This search covers 14 crystals of space group I-4m2 that contain phosphorus. The goal is a volume per atom of 16.8 Å³, within 0.5 Å³. Each candidate is calculated in turn with PBEsol in VASP.

The mean atomic masses of all candidates are known in advance. They are shown below.

```
candidate	mean atomic mass (u)
AlIn4P5	64.11
CaNiAuP2	71.54
Al2InSbP2	58.75
KNiAgP2	53.52
SrLiGaP2	45.25
InSi2PO8	27.50
Ga2In3P5	63.88
In5As2P3	81.69
CaLiNiP2	33.53
CaNiAgP2	53.72
AlGa4P5	46.07
CaNiCuP2	44.85
Ga5SbP4	59.43
LuYP2O8	37.82
```

Earlier results for crystals of space group I-4m2 that contain phosphorus show a trend. Those with a higher mean atomic mass mostly have a larger volume per atom. This trend guides the choice of candidates. The first candidate is CaLiNiP2. Its volume per atom comes out as 14.5 Å³. This is too low. So a crystal with a higher mean atomic mass is next: LuYP2O8, with 37.82 u. It gives 11.7 Å³. The result for LuYP2O8 moved away from the target, against the rule of thumb. So the mean atomic mass is not all that counts. The search goes on. Since the result falls short of the target, KNiAgP2 is chosen next for its higher mean atomic mass of 53.52 u. Its value is 16.9 Å³. This crystal is the one that was searched for.